# Screening crystals that contain tellurium for a wanted effective hole mass

The question is which of 11 crystals that contain tellurium reaches an effective hole mass of 0.097 mₑ, to within 0.010 mₑ. Each candidate is calculated in turn using optB88-vdW in VASP.

Values of band gap from earlier calculations are collected for all candidates in the following table.

```
candidate           band gap (eV)
AlInCu2Te4 (I-4)            0.406
ZnBeTe2 (Pmc2_1)            1.686
Mg4TeSe3 (P-43m)            2.128
Al2TeSe (R3m)               1.113
K3NaTe2O8 (P-3m1)           2.365
Zn4TeSe3 (P-43m)            0.863
GeBi3SbTe7 (P3m1)           0.377
GeBi2Te4 (R-3m)             0.587
AlSiTe (R-3m)               0.994
Al2CuAgTe4 (I-42m)          0.499
GeBi2Te4 (R3m)              0.364
```

The next candidate was chosen using a trend from earlier results for crystals that contain tellurium: a larger band gap mostly goes with a larger effective hole mass.

Starting with GeBi2Te4 (R-3m), the calculated effective hole mass is 0.124 mₑ. The value lies above the target. The next candidate, Al2CuAgTe4, has a smaller band gap of 0.499 eV and gives 0.198 mₑ. The result of Al2CuAgTe4 goes against the rule of thumb and lies further from the target, so the band gap does not explain everything. The search continues. Since the value is too high, the next candidate is AlInCu2Te4, with a smaller band gap of 0.406 eV. Its result is 0.132 mₑ. This is too high, so a crystal with a smaller band gap is next: GeBi3SbTe7, whose band gap is 0.377 eV. It gives 0.097 mₑ. This crystal meets the target within the tolerance, which ended the search after four runs.